We search for the biaxial strain in the (0001) plane at which the mean nearest-neighbour distance of VN (P6_3/mmc) reaches 2.0702 Å within 0.0007 Å, computing each run with PET-OMat-S in UPET. The setup permits runs at 0, +0.5, +1 and +1.5 %. No intermediate or further settings enter the calculation.

The first run, at 0 %, gives 2.0609 Å. The current value is too low. Since stretching a crystal usually moves its atoms apart, the search moves to +0.5 %, which gives 2.0655 Å. A straight line through the two latest runs points to about +1.01 %. The closest available setting, +1 %, returns 2.0702 Å. This is close enough to the target of 2.0702 Å, and the protocol ends after three runs.